# InAlN2 (Pmc2_1): biaxial strain in the (001) plane for a specified volume per atom

Goal: a volume per atom of 13.23 Å³ for InAlN2 (Pmc2_1), within 0.02 Å³, set by biaxial strain in the (001) plane. All runs are PBE calculations in Quantum ESPRESSO 7.5. Only the following settings are available for runs: 0, +0.8, +1.6 and +2.4 %.

At +2.4 %, the result is 13.52 Å³. Stretching a crystal usually gives it more volume. As the value is too high, +1.6 % is the next setting to try. It gives 13.37 Å³. The last two runs, joined by a straight line, meet the target at roughly +0.85 %. The next run is at +0.8 %: 13.22 Å³. That meets the target within the tolerance. The search stops here after three runs.